At what share of Sr replaced by Ba does the longitudinal speed of sound of Sr2BrN (R-3m) come to 4.03 km/s, within 0.05 km/s? I answered this with PET-OMAD-S calculations in UPET 0.3.1. In practice, runs were possible at the following settings and no others: 0, 25, 50, 75 and 100 %.

I started at 50 %, which gives 3.74 km/s. The result is too low, and a second point is needed to know which way to go. At 100 % the value is 3.36 km/s. The last step went the wrong way, so the next run was on the other side, at 25 %. It gives 4.00 km/s. Since this is within the tolerance, the search stopped at this point, having taken three runs.

The following table brings together all of the runs, listed in the order they were completed.

```
share replaced (%)  longitudinal speed of sound (km/s)
50                                                3.74
100                                               3.36
25                                                4.00
```